Searching crystals of space group F-43m that contain oxygen for a target formation energy

We have 12 crystals of space group F-43m that contain oxygen and want the one whose formation energy is −1.519 eV/atom, within 0.040 eV/atom. Each candidate gets its own PBE+U calculation in VASP 6.6.1, one after another.

The earlier calculations give us the volume per atom of every candidate, as the table shows:

```
candidate   volume per atom (Å³)
MnCoNi4O8                   10.4
FeNi4CuO8                   10.3
Cr4CdCoO8                   11.5
ZnNi5O8                     10.2
CaMnCo4O8                   10.5
Cr6BiSbO12                  12.3
CdCo5O8                     10.2
MnZnFe4O8                   11.3
MgCr4CoO8                   10.9
Mn4CdFeO8                   12.0
ZnCr4PdO8                   11.3
Mn4Sn4O13                   11.7
```

What guides the choice is a trend in earlier results for crystals of space group F-43m that contain oxygen: where the volume per atom is larger, the formation energy is mostly lower.

We start with FeNi4CuO8, and its formation energy comes out as −1.160 eV/atom. The value lies above the target. A crystal with a larger volume per atom should help, so MgCr4CoO8 (10.9 Å³) is next, giving −2.383 eV/atom. Following a straight line through the last two results lands at a volume per atom near 10.5 Å³. CaMnCo4O8, at 10.5 Å³, is the nearest remaining match, and it gives −1.709 eV/atom. The linear estimate from the last two results is a volume per atom of about 10.4 Å³. Of those left, MnCoNi4O8 is nearest, with 10.4 Å³, and it comes out at −1.252 eV/atom. So here is where the search ends up. Going by the results so far and the rule we used to steer it, the crystal we want should have its volume per atom somewhere between 10.4 Å³ and 10.5 Å³, but none of the untried candidates falls in that window. After four runs, the closest we got was the value of CaMnCo4O8, at −1.709 eV/atom.